Using PET-OMAD-S in UPET 0.3.1, I searched for the pressure at which CoCuSi4 (R-3m) has a volume per atom of 13.04 Å³, to within 0.04 Å³. The available runs cover 0, 2, 4 and 8 GPa and nothing in between.

The first run, at 0 GPa, gives 13.35 Å³. At this point the value was too high, and it is known that pressure lowers the volume per atom. Following that, I tried 2 GPa, which gave 13.15 Å³.

Drawing a straight line through the last two results puts the target at about 3.1 GPa. At 4 GPa, the nearest setting I can use, the result is 12.97 Å³. I found no setting that works. 2 GPa and 4 GPa are neighbouring settings, and the target of 13.04 Å³ lies between their results, but neither result is within the tolerance. The closer one is 4 GPa, at 12.97 Å³. A straight line between the two results reaches the target at about 3.2 GPa.